# Identifying a crystal among crystals that contain sodium with a required volume per atom

This brief records a search among 15 crystals that contain sodium for a volume per atom of 22.53 Å³ (tolerance 0.70 Å³). Each candidate is calculated in turn with UPET at the PET-OMat-S+D3(BJ) level. The mean atomic mass of each candidate is already known and is listed below.

```
candidate	mean atomic mass (u)
NaPN2 (I-42d)	20.5
Na2CO3 (C2/m)	17.7
NaNO2 (Imm2)	17.2
Na2Se3 (Cmc2_1)	56.6
Na2Se2S (Cmc2_1)	47.2
Na2AlNiF7 (Imma)	24.1
Na2WSnO6 (R-3)	44.5
NaLaMg4Sb4 (P2/m)	74.6
NaSbTe2 (R-3m)	100.0
NaMgF3 (Pnma)	20.9
Na2S3 (Cmc2_1)	28.4
NaBeAs (P6_3/mmc)	35.6
NaCoO2 (R-3m)	28.5
K2NaNb3S9 (P3m1)	44.6
NaBr (rock salt)	51.4
```

In earlier results for crystals that contain sodium, the mean atomic mass and the volume per atom mostly rise together, so that a higher mean atomic mass tends to accompany a larger volume per atom. This informs the choice of candidate.

1. The first candidate is Na2CO3, with a volume per atom of 11.40 Å³.
2. Being too low, the last result points to a higher mean atomic mass. Na2Se3, with 56.6 u, is calculated next and gives 23.37 Å³.
3. Drawing a straight line through the last two points gives a mean atomic mass of approximately 53.9 u. Among the candidates not yet calculated, NaBr (51.4 u) is nearest, and it gives 25.59 Å³.
4. The result for NaBr moved away from the target, contrary to the rule of thumb, so mean atomic mass is not all that matters. The search continues. Since the value exceeds the target, the next candidate has a lower mean atomic mass. This is Na2WSnO6 (44.5 u), which yields 11.95 Å³.
5. From the last two results, a straight line indicates a mean atomic mass of roughly 49.9 u. Na2Se2S, whose mean atomic mass of 47.2 u is nearest among those left, gives 22.75 Å³.

This candidate satisfies the target within the tolerance, which completes the search after five runs.